**A crystal with the wanted density of states near the Fermi level among films with (001) faces that contain nickel**

The task is to find, among 10 films with (001) faces that contain nickel, one with a density of states near the Fermi level of 1.03 states/eV per atom within 0.05 states/eV per atom. The density of states near the Fermi level is calculated with PBEsol in GPAW 26.7.0, candidate by candidate. The mean nearest-neighbour distance of each candidate is known from earlier calculations:

```
candidate      crystal structure                     film  mean nearest-neighbour distance (Å)
Ni3Pd2(001)                    –   9 Å, Pd at the surface                                2.448
TiNiSi2(001)                Pmmn                   14.5 Å                                2.360
NiCu4Au2(001)                  –   8 Å, Au at the surface                                2.500
FeNi(001)                   Pmma                    8.6 Å                                2.432
CoNiSi4(001)                C2/m                   12.9 Å                                2.287
NiB(001)                    Cmcm                    5.9 Å                                1.922
Al4Ni3(001)                 C2/m                    9.1 Å                                2.379
CoNi2Si6(001)               Immm                   22.7 Å                                2.302
Co2Ni2Cu(001)                  –  12 Å, Co at the surface                                2.405
Ni3Ru2(001)                    –   9 Å, Ru at the surface                                2.449
```

The choice is guided by earlier results for films with (001) faces that contain nickel: there, a larger mean nearest-neighbour distance mostly means a higher density of states near the Fermi level.

Ni3Pd2(001) comes first and gives 1.51 states/eV per atom.

The result is above the target, so the next candidate has a smaller mean nearest-neighbour distance. CoNiSi4(001), at 2.287 Å, gives 0.37 states/eV per atom.

A straight line through the last two results meets the target at a mean nearest-neighbour distance of about 2.380 Å, so we calculate Al4Ni3(001), the nearest remaining at 2.379 Å, and get 0.54 states/eV per atom.

The value falls short, so we choose a larger mean nearest-neighbour distance. FeNi(001), with 2.432 Å, gives 0.77 states/eV per atom.

The search has ended without a match. The results so far and the search rule put the wanted mean nearest-neighbour distance between 2.432 Å and 2.448 Å, but no untried candidate falls in that range. The closest result came from FeNi(001), with 0.77 states/eV per atom.